The question is at which biaxial strain in the (001) plane the in-plane stress of ZnCd2Te2S (Imm2) reaches -0.62 GPa, within 0.10 GPa. I answered it with Stillinger-Weber calculations in LAMMPS 22 Jul 2025. The available settings for runs are -2, -1, +1 and +2 %, and no others.

Run one, at -2 %: -1.36 GPa.

The value so far is too low. Since more stretching needs more tensile stress, the next run was -1 %, which gave -0.66 GPa.

That is within the tolerance of the target, so the search ends here.